### Finding the biaxial strain in the (001) plane that gives B2PN (P-4m2) the wanted maximum zone-centre phonon frequency without LO shift

At what biaxial strain in the (001) plane does the maximum zone-centre phonon frequency without LO shift of B2PN (P-4m2) come to 907.47 cm⁻¹, within 0.40 cm⁻¹? This is settled by calculations with UPET 0.3.1 using PET-OMat-S. It should be kept in mind that the available settings are limited to -2.4, -1.6, -0.8 and 0 %.

At 0 %, the initial calculation yields 904.58 cm⁻¹.

A value that is too low at the very end of the range leaves only the settings on one side to be tried, and the search accordingly moved to -0.8 %, where the result was 907.39 cm⁻¹.

This value is within the tolerance of the target, so no further runs were needed, and the search was complete after two runs.